### Which share of Pb replaced by Mo gives the wanted density for PbO2 (rutile)

To find the share of Pb replaced by Mo that gives PbO2 (rutile) a density of 6.24 g/cm³ (within 0.20 g/cm³), I ran VASP with PBEsol at several settings. The calculations can only be done at 0, 25, 50 and 100 %, so those are the values to pick from.

The starting point was 0 %, which gave 9.31 g/cm³. The value from the first run was too high, and that run already used an extreme setting. So the search can only go one way. 25 % comes next and gives 8.29 g/cm³. Right direction, not far enough. I moved on to 50 %, and got 7.18 g/cm³. That went the right way, but not far enough. Next was 100 %, further on. It gave 6.29 g/cm³. This lies within the tolerance of the target. The search took four runs.

This table sums up the runs above, in order.

```
share replaced (%),density (g/cm³)
0,9.31
25,8.29
50,7.18
100,6.29
```